The aim is to find the strain along [010] under uniaxial stress at which the volume per atom of GaAlN2 (Cm) reaches 10.94 Å³, within 0.01 Å³. This is determined by calculations with PBEsol in VASP 6.6.1. The setting can take only the values -0.5, 0, +0.5 and +1 %, and no others are available for calculation.

The search begins at 0 %, where the result is 10.91 Å³. At this stage the result was too low. It is known that stretching a crystal usually gives it more volume. Accordingly, the search moved to +0.5 %, where the calculated value was 10.94 Å³. This satisfies the tolerance. In total the search comprised two runs.